This section seeks the biaxial strain in the (0001) plane that brings the band gap of WMoSe4 (P-6m2) to 0.879 eV within 0.010 eV, using a series of LDA calculations in PySCF 2.15.1. Relaxation of the crystal structures was carried out in advance with r2SCAN+D3(BJ). The set of settings at which calculations were possible is limited to -1, 0, +1 and +2 %.

At 0 %, the initial run yields 0.848 eV.

This falls below the target. A second calculation, at -1 %, is needed to determine the direction of change, and it gives 0.875 eV.

This lies within the tolerance around the target of 0.879 eV, and the search ends after two runs.